To find a crystal among 13 crystals that contain oxygen whose mean nearest-neighbour distance is 2.298 Å, within 0.030 Å, we run revPBE+D3(BJ) calculations in Quantum ESPRESSO for one candidate at a time.

The candidates and their known mean atomic mass are these:

```
candidate,structure,mean atomic mass (u)
LiBiO2,P4mm,61.98
SrO,rock salt,51.81
MgO,rock salt,20.15
KBiO2,P4mm,70.02
SiO2,I4_1/amd,20.03
BaO,rock salt,76.66
MgGeO3,P4mm,28.99
LiAgO,half-Heusler,43.60
CdO,rock salt,64.20
MgZnO2,R-3m,30.42
Ca4SO3,Pm-3m,30.05
InAgO2,R-3m,63.67
GeO2,rutile,34.88
```

Since earlier results for crystals that contain oxygen show that a higher mean atomic mass mostly goes with a larger mean nearest-neighbour distance, this trend serves as a guide in the search.

Starting with MgZnO2, we obtain 2.113 Å. This is too low, so we turn to a crystal with a higher mean atomic mass: LiAgO, with 43.60 u. It gives 2.299 Å. This crystal is the one we were looking for, found after two runs.